Crystals that contain mercury screened for a given formation energy

Calculations with PET-OMAD-S in UPET were run one candidate at a time to find which of 14 crystals that contain mercury had a formation energy of -0.434 eV/atom, within 0.040 eV/atom. Before the search, the mean atomic mass of every candidate was already known. The values are listed here.

| candidate | mean atomic mass (u) |
|---|---|
| MgHg3Se2S2 (Cm) | 106.0 |
| Mg3HgS4 (P-4m2) | 50.2 |
| CsHgBr3 (cubic perovskite) | 114.6 |
| Hg4Se3S (P3m1) | 133.9 |
| ZnHg2PbSe4 (R3m) | 123.7 |
| Zn2CdHgTe4 (R3m) | 119.3 |
| BaSrHgSb2 (P3m1) | 133.8 |
| Mg2HgPbSe4 (P3m1) | 96.5 |
| Ag2HgSiTe4 (I-42m) | 119.4 |
| Hg5Te4Se (I4/mmm) | 159.2 |
| Zn8Hg2Te4SeS5 (R3m) | 83.7 |
| Cs4HgP2 (R-3m) | 113.5 |
| Hg4Te3Se (P-43m) | 158.0 |
| Al2HgTe4 (P-42m) | 109.3 |

Among crystals that contain mercury, earlier results indicated that the formation energy was mostly higher where the mean atomic mass was higher. The search was guided by this.

1. The search began with Cs4HgP2. Its formation energy was calculated as -0.389 eV/atom.
2. Since the value was too high, the next candidate had a lower mean atomic mass. This was Al2HgTe4, with a mean atomic mass of 109.3 u, and it gave -0.326 eV/atom.
3. With Al2HgTe4, the result moved away from the target although the rule of thumb suggested otherwise, so the mean atomic mass was not the only factor at work. The search continued. Since the value was too high, the next candidate had a lower mean atomic mass. This was Mg2HgPbSe4, with a mean atomic mass of 96.5 u, and it gave -0.704 eV/atom.
4. A straight line through the last two results put the target at a mean atomic mass of about 105.6 u. Of the candidates left, MgHg3Se2S2 came nearest, at 106.0 u, and it gave -0.452 eV/atom.

This was the crystal we had been looking for, and the search ended there.